In this exercise we look for the biaxial strain in the (0001) plane at which Zr5C2N3 (R-3m) has a mean nearest-neighbour distance of 2.2719 Å, within 0.0030 Å. The calculations are done with PET-OMAD-S in UPET. We are restricted to the settings -3, -1.5, 0, +1.5 and +3 %, and no other runs can be performed.

Our first run is made at +3 %, and it gives 2.3185 Å. At this stage the value is too high. It is known that stretching a crystal usually moves its atoms apart, and so the setting 0 % should bring the value closer to the target. The run gives 2.2881 Å. If the last two results are joined by a straight line, the target falls at about -1.6 %. We calculate at -1.5 %, the available setting nearest to it, and get 2.2738 Å. The result is within the tolerance of the target, so we stop here, having made three runs.